## Matching a target formation energy within crystals that contain potassium

Using LDA in GPAW 26.7.0, we calculate the formation energy of 9 crystals that contain potassium one by one until one comes within 0.100 eV/atom of −2.809 eV/atom.

The table below gives the mean atomic mass of each candidate, which is known beforehand.

```
candidate  structure  mean atomic mass (u)
K5AuSbP       P6_3mc                 68.15
K2NiAs2         Cmcm                 57.35
KLaTe2          R-3m                108.30
KLaNb2O6       I-42m                 45.98
CsKWF6      P4_2/mmc                 52.20
CsKHI           P4mm                 74.98
RbKRe4As4       C2/m                116.91
RbKCl2        P4/mmm                 48.87
KPbSb         P4/nmm                122.69
```

In earlier results for crystals that contain potassium, the crystals with a higher formation energy were mostly the ones with a higher mean atomic mass, so we use the mean atomic mass to guide the search. Starting with RbKRe4As4, we get −0.051 eV/atom. Too high, so the next candidate should have a lower mean atomic mass. We take KLaNb2O6 (45.98 u) and get −3.148 eV/atom. From the last two results, a straight line suggests a mean atomic mass of about 53.74 u. Among the remaining crystals, CsKWF6 with 52.20 u is closest. It gives −2.743 eV/atom. This crystal meets the target of −2.809 eV/atom within the tolerance, and the search ends.